## Finding the strain along [11-20] under uniaxial stress that gives LiNbO2 (P6_3/mmc) the wanted density

Problem: at which strain along [11-20] under uniaxial stress does the density of LiNbO2 (P6_3/mmc) reach 5.911 g/cm³, to within 0.005 g/cm³? We answer this with r2SCAN+D3(BJ)-ATM calculations in the unnamed code. Keep in mind that calculations are available only at -3, -2, -1 and 0 %, so the answer has to be one of these settings.

The calculation at 0 % comes out at 5.806 g/cm³.

So far the result is too low. Recall that stretching a crystal usually lowers its density. Following that, we try −2 % next and obtain 5.878 g/cm³.

A straight line through the last two runs reaches the target at about −2.9 %. The nearest available setting is −3 %, which gives 5.914 g/cm³.

That is within the tolerance, which ends the search after three runs.

To close, the table shows all runs in the order in which they were made.

```
strain (%)  density (g/cm³)
0                     5.806
−2                    5.878
−3                    5.914
```